Lattice parameter b of SiGeO4 (P2_1) as a function of pressure

Target: a lattice parameter b of 8.299 Å ± 0.030 Å for SiGeO4 (P2_1). Setting varied: pressure. Method: CHGNet 0.3.0 in the chgnet package. Runs are available only at 0, 2, 4 and 8 GPa.

Run 1 at 0 GPa: 8.557 Å. The current value is too high, and pressure usually shortens the lattice parameters. This points to 4 GPa as the next setting. It gives 8.138 Å. A straight line through the last two runs reaches the target at about 2.5 GPa. The nearest available setting, 2 GPa, gives 8.299 Å. The value falls inside the tolerance, and the search ends here.

The complete set of runs, in the order they were made, appears in the table below.

```
pressure (GPa),b (Å)
0,8.557
4,8.138
2,8.299
```